Finding the pressure that gives Si3Ge (Pmm2) its wanted lattice parameter b

At which pressure does the lattice parameter b of Si3Ge (Pmm2) reach 11.4982 Å, within 0.0080 Å? Calculations with PET-OMAD-S in UPET 0.3.1 answer this. Only the settings 0, 1, 2, 3 and 4 GPa are available for a run, and the search stays within them.

Starting at 0 GPa, we find 11.6329 Å. The current result is too high. Since pressure usually shortens the lattice parameters, the next run moves to 2 GPa, which gives 11.5436 Å. A linear estimate from the last two runs puts the target near 3.0 GPa. We run the nearest available setting, 3 GPa, and obtain 11.5023 Å. This lies within the tolerance, so the search stops after three runs.